### Finding the share of Te replaced by Se that gives Cd3HgTe3S (R3m) the lattice parameter a we want

For Cd3HgTe3S (R3m), we look for the share of Te replaced by Se that brings the lattice parameter a to 8.9805 Å, within 0.0200 Å. Each run uses PBEsol in the unnamed code. We can only run calculations at 0, 33.3, 66.7 and 100 %, so those are the settings we have to work with.

We begin with 33.3 %, which gives 8.8154 Å.

That is too low, and one run doesn't tell us which way to go, so we try 0 % next, which gives 8.9709 Å.

This one lands close enough to 8.9805 Å, inside the tolerance, and the search ends.